# Pressure required for a target transverse speed of sound of AlAs (zinc blende)

The pressure is sought at which AlAs (zinc blende) has a transverse speed of sound of 3.196 km/s within 0.006 km/s. Each run is a PBEsol calculation in Quantum ESPRESSO. The accessible settings are limited to 0, 2, 4 and 6 GPa.

The first run, at 0 GPa, gives 3.273 km/s. With the first run at an extreme setting giving too high a value, the search can continue on one side only. It continues with 4 GPa, which gives 3.195 km/s. This meets the target within the tolerance, and no further runs are needed. Interpolated between runs, 3.196 km/s corresponds to about 3.95 GPa.